# Which value of the thickness of a film with (110) faces gives SrCl2 (fluorite) the required band gap

Here is a search problem. For SrCl2 (fluorite), at which thickness of a film with (110) faces does the band gap come to 5.286 eV within 0.010 eV? The runs use r2SCAN in VASP. Keep in mind that results can be obtained for 7.3, 12.2, 17.1 and 22 Å only, so those are the settings we can check.

As a starting point we take 17.1 Å, which gives 5.338 eV.

We are above the target and need a second point to find the direction. At 7.3 Å, the result is 5.100 eV.

Since the target falls between the runs at 7.3 Å and 17.1 Å, the next setting is 12.2 Å, in between. The result is 5.290 eV.

That is within the tolerance of the target, so no further runs are needed.